We determine the strain along [100] under uniaxial stress at which HfTiSi2S8 (I-4m2) has a minimum direct gap of 1.51 eV. The tolerance is 0.01 eV. Calculations use TASK as implemented in VASP 6.6.1. The geometries come from an earlier relaxation with r2SCAN. Calculations are available only at -2.25, -1.5, -0.75 and 0 %.

We begin with −2.25 %, which gives 1.55 eV. Starting from the end of the range gives a value that exceeds the target. All remaining settings lie on one side. The next choice is −0.75 %, giving 1.49 eV. A linear estimate places the target near −1.25 %. The closest available setting is −1.5 %. The run gives 1.51 eV. The search is complete after three runs, as this result lies within the tolerance.

All runs are listed below in the order in which they were made.

```json
[
  {"strain (%)": -2.25, "minimum direct gap (eV)": 1.55},
  {"strain (%)": -0.75, "minimum direct gap (eV)": 1.49},
  {"strain (%)": -1.5, "minimum direct gap (eV)": 1.51}
]
```